# Finding the biaxial strain in the (010) plane that gives LiNbO3 (C2/m) a chosen minimum direct gap

This search looks for the biaxial strain in the (010) plane that gives LiNbO3 (C2/m) a minimum direct gap of 3.709 eV, to within 0.006 eV. Each run is a PBE calculation in VASP. Runs can be made at -2.25, -1.5, -0.75 and 0 % only.

At 0 %, the first result is 3.755 eV. A result that is too high at an extreme setting leaves settings on one side only. The search therefore continued with -0.75 %. This run gave 3.736 eV. A linear estimate from the last two runs puts the target near -1.82 %. The closest setting is -1.5 %, which gives 3.708 eV. This is close enough to the target. The search took three runs in all.